**Solving for biaxial strain in the (111) plane: the strain normal to the plane of Rb2MnF6 (Fm-3m)**

At which biaxial strain in the (111) plane does the strain normal to the plane of Rb2MnF6 (Fm-3m) reach −0.7 %, within 0.1 %? PET-OMat-S+D3(BJ) calculations in UPET 0.3.1 answer this. Only -1.6, -0.8, +0.8 and +1.6 % are available as settings for the runs.

The first run, at −0.8 %, gives 0.7 %.

The current result is too high. We use the fact that a crystal that is stretched in a plane usually gets thinner across it and choose +0.8 % as the next setting. This run gives −0.8 %.

The run at +0.8 % gives −0.8 % and meets the target.

An interpolation between the runs gives about +0.693 % for exactly −0.7 %.